**A search for a wanted maximum atomic spin moment among films that contain cobalt**

Which of 11 films that contain cobalt has a maximum atomic spin moment of 2.20 μB, within 0.02 μB? Calculations in VASP with r2SCAN answer this, one candidate after another. The crystal structures had been relaxed beforehand with a different method, PBE. The density of states near the Fermi level of every candidate is known from earlier calculations. It is shown below.

| candidate | crystal structure | film | DOS within 0.2 eV of the Fermi level (states/eV per atom) |
|---|---|---|---|
| CoNiPd(11-20) | P3m1 | 3.9 Å | 0.913 |
| Co3Cu2(001) | Immm | 12.6 Å | 0.804 |
| Al2CoRh(110) | P4/mmm | 8.3 Å | 0.329 |
| Co5Ru(001) | P2/m | 12.4 Å | 0.838 |
| Fe3CoNi2(010) | C2/m | 3.6 Å | 1.007 |
| Al2CoPtRu2(110) | P4mm | 8.2 Å | 0.577 |
| V3GaCo3Si2(110) | – | 12 Å, Ga at the surface | 0.365 |
| Co2Pd(11-20) | CdI2 type | 6.6 Å | 0.825 |
| Co3Ir2(001) | Immm | 6.5 Å | 1.207 |
| Al2CoCuRu2(100) | Cmmm | 8.2 Å | 0.814 |
| CoNiPt2(110) | Pmmm | 6.5 Å | 0.825 |

Within films that contain cobalt, crystals with a higher density of states near the Fermi level mostly show a larger maximum atomic spin moment. This comes from earlier results. It guides which candidate we try.

The search begins with Al2CoCuRu2(100), which gives 1.82 μB.

The value is too low. We therefore choose a crystal with a higher density of states near the Fermi level. That crystal is Fe3CoNi2(010), with 1.007 states/eV per atom. It gives 3.17 μB.

The last two results define a straight line. That line reaches the target at a density of states near the Fermi level of about 0.868 states/eV per atom. Of the candidates left, Co5Ru(001) is nearest (0.838 states/eV per atom). It yields 1.99 μB.

The result is too low. The search moves to a higher density of states near the Fermi level. The next candidate is CoNiPd(11-20), at 0.913 states/eV per atom. It yields 2.18 μB.

This value is close enough to 2.20 μB. The search is complete after four runs.